We determine the pressure for which the maximum zone-centre phonon frequency without LO shift of MgF2 (rutile) comes to 550.20 cm⁻¹, within 3.00 cm⁻¹, by a sequence of calculations with PBEsol in VASP. At settings other than 0, 3, 6 and 9 GPa, no runs could be done.

The calculation at 0 GPa serves as a starting point and gives 507.45 cm⁻¹. Since the search began at an end of the range and the result there is too low, only one side of the range is left to examine. The calculation at 3 GPa gives 529.06 cm⁻¹. By a linear estimate based on the last two runs, the target lies at about 5.9 GPa. The next run is therefore at 6 GPa, with the result 548.81 cm⁻¹. The result 548.81 cm⁻¹ at 6 GPa lies within the tolerance. The search ends after three runs.